Among 10 crystals that contain sulfur, which has a formation energy of -2.00 eV/atom? We accept a deviation of 0.08 eV/atom. The formation energy comes from PBEsol calculations in the unnamed code, one candidate at a time.

The mean nearest-neighbour distance of every candidate is known from earlier calculations. The table lists them.

| candidate | structure | mean nearest-neighbour distance (Å) |
|---|---|---|
| Pb4TeSO10 | Cm | 1.90 |
| Sn6Te3SeS2 | Pmmm | 3.02 |
| Ca2Zr2S3O3 | Fmm2 | 2.24 |
| Ca2Hf2S3O3 | Fmm2 | 2.24 |
| Zn6SeS5 | P31m | 2.33 |
| In2Ag2S3O | Pm | 2.30 |
| Ca2Ti2S3O3 | Fmm2 | 2.11 |
| BaTiS3 | P4mm | 2.53 |
| Ca2V2S3O3 | Fmm2 | 2.09 |
| LiNbS3 | R3c | 2.36 |

Earlier results for crystals that contain sulfur link the two properties: a larger mean nearest-neighbour distance usually means a higher formation energy. We use this to choose.

The first candidate is Sn6Te3SeS2. Its formation energy comes out as -0.30 eV/atom. We need to come down, so we choose LiNbS3, whose mean nearest-neighbour distance is smaller, at 2.36 Å. This gives -0.97 eV/atom. Since the value is too high, the next candidate has a smaller mean nearest-neighbour distance. That is Ca2V2S3O3, with 2.09 Å. Its result is -2.00 eV/atom. The target was -2.00 eV/atom, and this crystal meets it. We stop after three runs.